We require the pressure that brings the band gap of ZnCdW2O8 (P2) to 4.717 eV (tolerance 0.004 eV). Runs were made with GPAW at the HSE06@PBE level. Before these calculations, all structures had been relaxed using PBEsol. Calculations can only be run at the following settings: 0, 5, 10 and 20 GPa.

At 20 GPa the result is 4.617 eV.
The first result, taken at the end of the range, falls short of the target. That leaves settings on one side only, and 5 GPa is tried next, giving 4.707 eV.
The step helped but did not go far enough. The next run, at 0 GPa, gives 4.716 eV.
That lies within tolerance, and no further runs are needed.

The following table summarises every run, in the sequence in which each was made.

```
pressure (GPa)  band gap (eV)
20                      4.617
5                       4.707
0                       4.716
```